## Search for a shear modulus target among crystals of three elements

Problem: which of 15 crystals of three elements has a shear modulus of 50.04 GPa within 3.00 GPa? The shear modulus is calculated one candidate at a time with PBEsol in VASP. The volume per atom of each candidate is known from earlier calculations and is listed below.

```
candidate          volume per atom (Å³)
CuAg3Br4 (Pm-3m)                  21.86
Li3CrS4 (P-43m)                   24.99
YVO4 (I4_1/amd)                   13.15
Y4CdHg3 (Im-3m)                   24.73
LiTaO2 (P6_3/mmc)                  9.43
NaCrS2 (P-3m1)                    17.49
Cd4TeSe3 (Cm)                     29.68
Be5HgTe6 (Cm)                     23.85
Nb2SN (P6_3/mmc)                  13.19
RbLiSe (P4/nmm)                   25.79
CsYF4 (R-3m)                      17.97
Zn2PdPt (Pmmm)                    13.86
Cu2TeS (I-42d)                    20.23
CsSbF6 (R-3)                      18.28
Ga5As2P3 (R3m)                    21.08
```

The choice is guided by earlier results for crystals of three elements, in which a larger volume per atom was mostly accompanied by a lower shear modulus.

1. The first run, on Nb2SN, yields 37.02 GPa.
2. The result falls short of the target. The next candidate has a smaller volume per atom: LiTaO2 (9.43 Å³), giving 115.42 GPa.
3. A linear estimate gives about 12.57 Å³ for the volume per atom required. Among the candidates not yet calculated, YVO4 is closest at 13.15 Å³. Its result is 50.70 GPa.

This crystal is the one sought, and the search ends after three runs.